The question here is at which strain along [0001] under uniaxial stress the mean nearest-neighbour distance of Zr4WC5 (R-3m) reaches 2.290 Å, within 0.001 Å. We answer it with calculations using PBEsol in VASP. Keep in mind that runs exist for -1.2, 0, +1.2 and +2.4 % only.

A first calculation at 0 % yields 2.283 Å.

The value so far is too low. Since stretching a crystal usually moves its atoms apart, the next run moves to +2.4 %, which gives 2.290 Å. This meets the target within the tolerance. In total the search took two runs.